Finding the biaxial strain in the (0001) plane at which SiO2 (P3_221) reaches a set minimum optical phonon frequency

For SiO2 (P3_221), find the biaxial strain in the (0001) plane at which the minimum optical phonon frequency comes to 113.9 cm⁻¹ within 1.0 cm⁻¹. Each run is a calculation with PBEsol in VASP. The setting must be one of 0, +1.2, +2.4 and +3.6 %, as no other runs are possible.

To begin, +2.4 % is tried, giving 105.5 cm⁻¹.

Since the value is too low and a single run gives no direction, a second run follows at +1.2 %, with 113.3 cm⁻¹. That result is close enough to the target of 113.9 cm⁻¹, and the search stops after two runs.